**Locating the thickness of a film with (10-10) faces at which NbCu (NiAs type) reaches a target work function**

Search over thickness of a film with (10-10) faces for NbCu (NiAs type). Goal: work function 2.670 eV ± 0.100 eV. Each run uses PBE in SIESTA 5.4.2. Before these calculations, all structures had been relaxed with PBEsol. The available settings are limited to 3.4, 6.9, 10.3 and 13.8 Å.

The search begins at 13.8 Å, with a result of 4.556 eV. Run one sat at the edge of the available settings and came out too high. With one side left to search, 6.9 Å is next. Result: 4.501 eV.

Not far enough yet. Continuing in the same direction to 3.4 Å: 2.603 eV. The target is 2.670 eV, and this result is within tolerance. The search ends after three runs.